Candidates: 8 crystals of space group R3m. The bulk modulus of each is calculated in turn with PET-OMat-S in UPET until one reaches 49.89 GPa within 6.00 GPa.

Volume per atom for each candidate, from earlier calculations:

\begin{tabular}{lr}
\hline
candidate & volume per atom (Å³) \\
\hline
TiTa2Nb2N5 & 10.686 \\
GaIn3Sb4 & 34.969 \\
BaSrHf2Pd4Bi4 & 27.192 \\
AlBSbAs & 21.152 \\
Zn2AuPtGe2 & 18.776 \\
Si4GeC5 & 10.813 \\
Al2Co2Cu3 & 12.397 \\
Ni2Cu4Pt & 12.215 \\
\hline
\end{tabular}

The choice of candidate follows a trend seen in earlier results for crystals of space group R3m. There, a larger volume per atom mostly comes with a lower bulk modulus.

Candidate 1: Al2Co2Cu3. Result: 133.12 GPa.

The last value is too high. Moving to a larger volume per atom, the next candidate is AlBSbAs, with 21.152 Å³. It gives 76.07 GPa.

Joining the last two results by a straight line gives a volume per atom of roughly 25.170 Å³ for the target. The closest candidate left is BaSrHf2Pd4Bi4, with 27.192 Å³. It gives 56.58 GPa.

The result is above the target, so the next candidate has a larger volume per atom: GaIn3Sb4, at 34.969 Å³. It gives 38.36 GPa.

After four runs, the search ends with no crystal found. On the evidence and the guiding rule, the required volume per atom lies between 27.192 Å³ and 34.969 Å³, and no remaining candidate has a volume per atom in that range. The nearest value obtained was that of BaSrHf2Pd4Bi4, 56.58 GPa.